# How to set the thickness of a film with (110) faces so that GaN (rock salt) reaches a chosen band gap

The question is at which thickness of a film with (110) faces the band gap of GaN (rock salt) reaches 0.838 eV, within 0.050 eV. I answered it with HSE06 calculations in VASP 6.6.1. Before these calculations, the structures had been relaxed with a different method, r2SCAN. The settings available are 4.5, 7.5, 10.5 and 13.4 Å. No other values can be run.

At 4.5 Å the result is 0.000 eV.

The first run already used the setting at the end of the range, and the value came out too low. That leaves only the settings on one side to try, so the next run was 10.5 Å. It gave 0.829 eV. That is within the tolerance, so the search stops here.